## Looking through crystals that contain oxygen for a set minimum direct gap

The task is to find, among 13 crystals that contain oxygen, one with a minimum direct gap of 3.729 eV, give or take 0.100 eV. Each candidate is calculated in turn with PBEsol in the unnamed code.

Earlier calculations already give the formation energy of each candidate. The table below lists them.

\begin{tabular}{lrr}
\hline
candidate & structure & formation energy (eV/atom) \\
\hline
NaCu7O4 & C2/m & -0.50 \\
BaHfAl2O6 & R32 & -2.96 \\
K2TaVO6 & Fm-3m & -2.45 \\
Y2O3 & Ia-3 & -3.66 \\
HfTi3O8 & R-3m & -3.02 \\
Al2Cd3SnO8 & Cm & -1.86 \\
BaCaZr2O6 & Amm2 & -3.31 \\
LiMoBiO6 & Imma & -1.46 \\
WO3 & P2\_1/c & -2.21 \\
Na2Nb4O11 & C2/m & -2.59 \\
Co3O4 & Fd-3m & -1.06 \\
ZrGeO3 & P4mm & -2.30 \\
Ca5Zn2O7 & C2/m & -2.53 \\
\hline
\end{tabular}

Among crystals that contain oxygen, a higher formation energy usually goes with a smaller minimum direct gap. The search uses this as a guide. The search opens with Al2Cd3SnO8. Its minimum direct gap is 0.947 eV. The result falls short. We turn to a crystal with a lower formation energy: Y2O3, at -3.66 eV/atom. Its result is 4.144 eV. A linear estimate from the last two results points to a formation energy near -3.43 eV/atom. The closest remaining candidate is BaCaZr2O6, with -3.31 eV/atom. Its result is 3.675 eV. This crystal is the one the search was looking for.